To find which of 15 crystals that contain selenium has a density of 4.781 g/cm³ within 0.200 g/cm³, I calculated the candidates one by one using UPET at the PET-OMAD-S level. The candidates and their known mean atomic masses are as follows.

```
candidate     structure  mean atomic mass (u)
InSe             I4/mcm                 96.90
CdCu2SnTeSe3         Cm                 90.34
MgPb3Se2S2           Cm                108.50
MgHg3Se2S2           Cm                106.02
Rh3Se8              R-3                 85.50
Zn5SeS4              Cm                 53.41
Sc2SeS2           I-4m2                 46.60
ZnCd7TeSe3S4         Pm                 84.06
Ba2AuSbSe4         Pmmm                113.66
Sr4SeO3           Pm-3m                 59.68
GaAgTeSe         P4/mmm                 96.04
Mg3CdSeS3           R3m                 45.06
Sn4Te3Se          Pm-3m                117.08
Hg8SeS7            P3m1                119.26
MgPbSe2          P4/mmm                 97.36
```

The choice was guided by earlier results for crystals that contain selenium, in which a higher mean atomic mass mostly came with a higher density.

A first calculation for CdCu2SnTeSe3 gave 5.933 g/cm³.

This is too high, so I turned to a crystal with a lower mean atomic mass: ZnCd7TeSe3S4, whose mean atomic mass is 84.06 u. It gave 5.303 g/cm³.

The value was too high. Sr4SeO3 has a lower mean atomic mass (59.68 u) and gave 4.769 g/cm³.

Its value matches the target of 4.781 g/cm³ within the tolerance, so this is the crystal I was looking for.